The task is to find, among 13 crystals of three elements, one with a longitudinal speed of sound of 5.83 km/s, give or take 0.20 km/s. Candidates are calculated one by one with PBEsol in GPAW.

Here are the candidates alongside their volume per atom, as found in earlier calculations.

| candidate | volume per atom (Å³) |
|---|---|
| TiAl2Pt (P3m1) | 15.5 |
| TiVGe2 (Pmmm) | 14.8 |
| KCdF3 (cubic perovskite) | 16.8 |
| Al2InBi3 (P3m1) | 33.8 |
| Ca3PCl3 (Pm-3m) | 25.4 |
| PbTiO3 (cubic perovskite) | 12.1 |
| Si3GeC2 (Cc) | 13.3 |
| CdHg3Te4 (P-43m) | 34.4 |
| HfGeO4 (P-42_1m) | 11.0 |
| SiPbO3 (cubic perovskite) | 10.2 |
| GaCuS2 (I-42d) | 18.6 |
| SrPdGe3 (I4mm) | 20.3 |
| K3Cu3Sb2 (R-3m) | 27.0 |

For crystals of three elements, past results indicate that the volume per atom and the longitudinal speed of sound tend to move in opposite directions. A larger volume per atom therefore points to a lower longitudinal speed of sound, which informs the next choice.

We start with GaCuS2, which gives 5.59 km/s. Too low, so we turn to a smaller volume per atom, choosing KCdF3 (16.8 Å³), which gives 4.75 km/s. Here the rule of thumb fails: the value for KCdF3 moves away from the target, so the volume per atom cannot be all that matters. The search carries on. To bring the value up, the next choice has a smaller volume per atom: PbTiO3, at 12.1 Å³, giving 6.23 km/s. From the last two results, the linear estimate is a volume per atom of about 13.4 Å³. Si3GeC2 comes nearest among those not yet tried, with 13.3 Å³, and gives 9.04 km/s. Contrary to the rule of thumb, Si3GeC2 takes us further from the target, a reminder that the volume per atom is not the whole story. We carry on. Since the value is above the target, a crystal with a larger volume per atom comes next. TiAl2Pt, whose volume per atom is 15.5 Å³, yields 5.08 km/s. Joining the last two results with a straight line gives a volume per atom of about 15.1 Å³ for the target, and among the remaining crystals TiVGe2 (14.8 Å³) lies nearest. Its result is 5.75 km/s. With that result, the search has found its crystal, after six runs.